Calculations with PBE in Quantum ESPRESSO 7.5 were used to find the pressure giving TaC (rock salt) a Fermi velocity of 9.602 ×10⁵ m/s, within 0.010 ×10⁵ m/s. Runs were possible only at the following settings: 0, 2.5, 5, 7.5 and 10 GPa.

The run at 0 GPa came first and gave 9.487 ×10⁵ m/s.

With the first run already at the end of the available settings and its result too low, only one side was left to search. The run at 5 GPa followed and gave 9.597 ×10⁵ m/s.

The result fell within the tolerance, and no further runs were needed.